Searching crystals of space group Pmc2_1 for a target minimum direct gap

The aim is to find, among 10 crystals of space group Pmc2_1, one with a minimum direct gap of 3.2 eV to within 0.1 eV. Each candidate was calculated in turn with LDA in CP2K 2026.2.

From earlier calculations, the candidates have the following mean nearest-neighbour distances:

| candidate | mean nearest-neighbour distance (Å) |
|---|---|
| Sb2AsI2Cl | 2.8385 |
| MgZnSe2 | 2.4563 |
| AlBN2 | 1.6441 |
| MgZnO2 | 1.9565 |
| Ge2SeS | 2.4727 |
| GaAlN2 | 1.8888 |
| GaInN2 | 1.9904 |
| ScGaN2 | 1.9671 |
| ZnCdSe2 | 2.4686 |
| Si3Ge | 2.3377 |

Going by earlier results for crystals of space group Pmc2_1, candidates with a larger mean nearest-neighbour distance should mostly have a smaller minimum direct gap, so the choice is made on that basis. The search starts with GaInN2, giving 0.6 eV. Since the value falls short, we chose AlBN2, with a smaller mean nearest-neighbour distance of 1.6441 Å, and obtained 4.9 eV. A linear estimate from the last two points suggests a mean nearest-neighbour distance near 1.7810 Å. The closest remaining candidate is GaAlN2, at 1.8888 Å, giving 3.2 eV. This crystal matches the target of 3.2 eV, and the search stops.